### Target effective hole mass among crystals that contain germanium

Among 11 crystals that contain germanium, one with an effective hole mass of 1.36 mₑ (tolerance 0.07 mₑ) is sought. Each candidate is calculated in turn with AM05 in VASP. Before these calculations, the structures were relaxed using r2SCAN.

From earlier calculations, the candidates have the following band gaps.

<table>
<tr><th>candidate</th><th>band gap (eV)</th></tr>
<tr><td>TiSi2GeO8 (C2)</td><td>4.4</td></tr>
<tr><td>Hf3Ge3N8 (C2)</td><td>1.8</td></tr>
<tr><td>TiGeN2O (Cc)</td><td>2.6</td></tr>
<tr><td>Si2Ge3SnN8 (Pm)</td><td>2.3</td></tr>
<tr><td>ZrSi2GeO8 (C2/m)</td><td>3.0</td></tr>
<tr><td>Zr3Ge3N8 (C2)</td><td>1.6</td></tr>
<tr><td>Si4Ge5Sn (I-4)</td><td>0.5</td></tr>
<tr><td>SiGeO4 (P-42_1m)</td><td>3.2</td></tr>
<tr><td>Ge4SnTe5 (Cm)</td><td>0.3</td></tr>
<tr><td>Si8Ge7C (C2)</td><td>0.3</td></tr>
<tr><td>Zn2Ge2SbP3 (C2)</td><td>0.7</td></tr>
</table>

For crystals that contain germanium, earlier results link a larger band gap mostly to a larger effective hole mass. The next candidate is picked accordingly.

1. The first run, for Zn2Ge2SbP3, gives 0.15 mₑ.
2. Too low, hence TiGeN2O, with band gap 2.6 eV, which is larger. It gives 1.86 mₑ.
3. Linear estimate from the last two results: band gap about 2.0 eV. Closest remaining: Hf3Ge3N8 at 1.8 eV, result 0.87 mₑ.
4. A straight line through the last two results puts the target at a band gap of about 2.2 eV. Nearest among those left is Si2Ge3SnN8 (2.3 eV), which gives 1.41 mₑ.

This matches 1.36 mₑ within the tolerance, so this crystal is the one looked for.